At what share of Si replaced by Bi is the lattice parameter c of Si4GeSn3 (P2) equal to 6.03 Å, within 0.02 Å? We answer with PBE runs in the unnamed plane-wave code. The search is restricted to 0, 6.25, 12.5 and 25 %, since no other settings can be run.

Start at 12.5 %: the result is 6.10 Å. This is too high, and one run cannot show which way to go, so a second run is made at 25 %. It gives 6.29 Å. Drawing a straight line through the last two points puts the target near 7.9 %. We run the nearest setting, 6.25 %, and get 6.02 Å. This matches 6.03 Å within the tolerance, which ends the search.